# Determination of the biaxial strain in the (100) plane that sets the density of ZrHfO4 (P-4m2)

This search looks for the biaxial strain in the (100) plane that gives ZrHfO4 (P-4m2) a density of 8.498 g/cm³, allowing 0.030 g/cm³. All runs are done in SIESTA with WC. The available settings are restricted to -3, -1.5, 0, +1.5 and +3 %.

Starting point: 0 %, with a result of 8.363 g/cm³. The current value is too low. Since stretching a crystal usually lowers its density, the next run moves to -1.5 %, which gives 8.519 g/cm³. The value is within the tolerance. The search ends.